Search for a given net spin moment per atom among films that contain zinc

Which of 11 films that contain zinc has a net spin moment per atom of 1.8 μB, within a tolerance of 0.1 μB? To answer this, the net spin moment per atom is computed for each candidate in turn with PBEsol in VASP.

The mean nearest-neighbour distances of the candidates are known from previous calculations and are given below.

```json
[
  {"candidate": "ZnCo(11-20)", "crystal structure": "WC type", "film": "6.4 Å", "mean nearest-neighbour distance (Å)": 2.376},
  {"candidate": "Mg3ZnCuO5(100)", "crystal structure": "–", "film": "9 Å, Cu at the surface", "mean nearest-neighbour distance (Å)": 1.973},
  {"candidate": "EuZn2AsP(11-20)", "crystal structure": "P3m1", "film": "8.2 Å", "mean nearest-neighbour distance (Å)": 2.500},
  {"candidate": "EuZn3(110)", "crystal structure": "Fm-3m", "film": "7.0 Å", "mean nearest-neighbour distance (Å)": 2.763},
  {"candidate": "Ho2ZnPd(110)", "crystal structure": "P4/mmm", "film": "5.0 Å", "mean nearest-neighbour distance (Å)": 2.835},
  {"candidate": "CeZnSbO(100)", "crystal structure": "P4/nmm", "film": "6.1 Å", "mean nearest-neighbour distance (Å)": 2.425},
  {"candidate": "CaMnZn2(100)", "crystal structure": "P4/nmm", "film": "6.1 Å", "mean nearest-neighbour distance (Å)": 2.612},
  {"candidate": "PrScZnAg(110)", "crystal structure": "P4mm", "film": "4.7 Å", "mean nearest-neighbour distance (Å)": 2.765},
  {"candidate": "Zn2NiO3(110)", "crystal structure": "–", "film": "9 Å, Ni at the surface", "mean nearest-neighbour distance (Å)": 2.014},
  {"candidate": "ZnCo2Sn(110)", "crystal structure": "P4/mmm", "film": "4.3 Å", "mean nearest-neighbour distance (Å)": 2.486},
  {"candidate": "GdZnSi(11-20)", "crystal structure": "P-6m2", "film": "8.2 Å", "mean nearest-neighbour distance (Å)": 2.581}
]
```

The choice of candidates rests on earlier findings for films that contain zinc, according to which their mean nearest-neighbour distances and net spin moments per atom mostly increase together. Starting with ZnCo(11-20), the calculated net spin moment per atom amounts to 0.7 μB. Because this value is below the target, the next calculation concerns PrScZnAg(110), whose mean nearest-neighbour distance is larger, at 2.765 Å. It returns 0.6 μB. Against the expectation from the rule of thumb, PrScZnAg(110) gives a value further from the target. The mean nearest-neighbour distance is therefore not the sole factor, and the search proceeds. As the result is too low, Ho2ZnPd(110) is chosen next, its mean nearest-neighbour distance of 2.835 Å being larger. It produces 1.8 μB. The value lies within the tolerance of the target, and the crystal sought has been identified after three runs.